Here is our question. Which of 9 films that contain zinc has an ionisation energy of 5.900 eV, within 0.020 eV? We calculate the ionisation energy for one candidate at a time, using PBEsol+D3 in SIESTA. All structures had been relaxed in advance. That relaxation used PBE, a different method.

Earlier calculations give the band gap of each candidate. The table below lists these values.

| candidate | crystal structure | film | band gap (eV) |
|---|---|---|---|
| MgZn3Se2S2(11-20) | P3m1 | 6.0 Å | 2.69 |
| ZnO(10-10) | wurtzite | 5.7 Å | 1.56 |
| Zn2CdO3(11-20) | P3m1 | 8.4 Å | 0.96 |
| ZnCdO2(11-20) | R3m | 5.1 Å | 1.17 |
| ZnS(10-10) | P6_3mc | 16.7 Å | 2.01 |
| Mg2ZnCdO4(11-20) | P3m1 | 8.4 Å | 1.47 |
| Zn3CdO4(11-20) | P3m1 | 5.0 Å | 1.46 |
| MgZnO2(11-20) | P3m1 | 8.2 Å | 2.13 |
| MgZn4SeS4(11-20) | R3m | 3.9 Å | 3.41 |

Earlier work on films that contain zinc gives us a hint. If the band gap is larger, the ionisation energy is mostly higher as well. We follow this hint when choosing. First we calculate MgZnO2(11-20). The result is 5.521 eV. This falls short of the target. Next we look for a larger band gap. We take MgZn4SeS4(11-20), whose band gap is 3.41 eV. It yields 6.223 eV. A linear estimate from the last two results places the target near a band gap of 2.82 eV. The closest remaining candidate is MgZn3Se2S2(11-20), at 2.69 eV, giving 5.896 eV. That is a match. The crystal meets the target of 5.900 eV, and the search ends after three runs.